A band gap of 0.809 eV, within 0.050 eV, is the target for a search among 14 sheets that contain hafnium. The calculations use rev-vdW-DF2 in Quantum ESPRESSO, one candidate after another. Earlier calculations give the mean nearest-neighbour distance of each candidate:

| candidate | form | mean nearest-neighbour distance (Å) |
|---|---|---|
| ZrHfTe2Se2 | 2 layers | 2.749 |
| ZrHf2Se5S | 2 layers | 2.632 |
| ZrHfSe3S | single layer | 2.617 |
| HfTiTe2Se2 | 2 layers | 2.659 |
| HfSeS | single layer | 2.588 |
| HfSnTe2Se2 | single layer | 2.744 |
| ZrHfS4 | 2 layers | 2.552 |
| HfTeSe | 2 layers | 2.741 |
| Hf3Se5S | 2 layers | 2.619 |
| HfTe2 | single layer | 2.884 |
| ZrHf4S10 | single layer | 2.546 |
| Hf3TiS8 | single layer | 2.490 |
| HfWSe4 | single layer | 2.584 |
| Zr2Hf3S10 | single layer | 2.552 |

For sheets that contain hafnium, earlier results link a larger mean nearest-neighbour distance to a smaller band gap in most cases. The choice of the next candidate follows this trend.

Starting with HfSnTe2Se2, the result is 0.000 eV. Too low, so the search moves to a smaller mean nearest-neighbour distance. The choice is ZrHfS4, with 2.552 Å, which gives 1.041 eV. The last two results, joined by a straight line, call for a mean nearest-neighbour distance near 2.595 Å. Among those left, HfSeS (2.588 Å) is closest. It gives 0.832 eV. The result lies within the tolerance, so this crystal is the one sought. The search took three runs.